At which strain along [11-20] under uniaxial stress does the basal-plane lattice thermal conductivity at 300 K of MoS2 (P6_3/mmc) reach 89.6 W/(m K), within 0.3 W/(m K)? Calculations with rev-vdW-DF2 in VASP answer this. Calculations are available only at the following settings: -1, 0, +1 and +2 %.

At +2 %, the result is 85.3 W/(m K). The opening run took the outermost setting and fell short of the target. This leaves a single direction open. Moving to +1 % gives 87.5 W/(m K). The linear estimate from the last two runs is about 0.0 %. We take 0 %, the nearest setting available, and obtain 89.6 W/(m K). With this value inside the tolerance, no further runs are needed.